Using PBEsol in CP2K, we look for the biaxial strain in the (001) plane that brings the maximum zone-centre phonon frequency without LO shift of ZnCu2GeSe4 (I-42m) to 246.95 cm⁻¹, allowing a tolerance of 0.80 cm⁻¹. Calculations are available only at the following settings: -2, -1, 0, +1 and +2 %.

We begin at 0 %, where the calculation yields 255.69 cm⁻¹. This is too high, and a single run does not show which way to go, so a second run is made at +1 %. It gives 249.38 cm⁻¹. That moved toward the target without reaching it. Continuing in the same direction to +2 % gives 247.19 cm⁻¹. With 247.19 cm⁻¹ at +2 %, the target is met, and the search is complete after three runs.